This section determines the biaxial strain in the (001) plane that gives Si2GeSnO8 (P1) a density of 3.55 g/cm³, within 0.01 g/cm³, from PW91 calculations in SIESTA 5.4.2. The available settings are limited to -2.4, -1.2, 0, +1.2 and +2.4 %.

Our starting point is 0 %, with a result of 3.49 g/cm³.

So far the result is too low. From physics, stretching a crystal usually lowers its density. This points to -1.2 %, and the run gives 3.55 g/cm³.

The search therefore ends after two runs, since the result falls within the tolerance.